### The biaxial strain in the (0001) plane at which KLiNb2O6 (R3m) reaches the wanted strain normal to the plane

For KLiNb2O6 (R3m), we want a strain normal to the plane of 0.6 % (within 0.1 %) and ask which biaxial strain in the (0001) plane gives it. Calculations with r2SCAN in VASP 6.6.1 were used to find out. The runs were limited to -1.6, -0.8, +0.8 and +1.6 %, so no other settings were available to us.

The first run, at +1.6 %, gives -0.3 %. Our current value is too low. From physics we expect that a crystal that is stretched in a plane usually gets thinner across it. Following that, we chose -0.8 %, and it gave 0.3 %.

A straight line through the last two runs reaches the target at about -2.00 %. The nearest setting we can use is -1.6 %, and it gives 0.6 %. This meets the target of 0.6 % within the tolerance, which ends the search.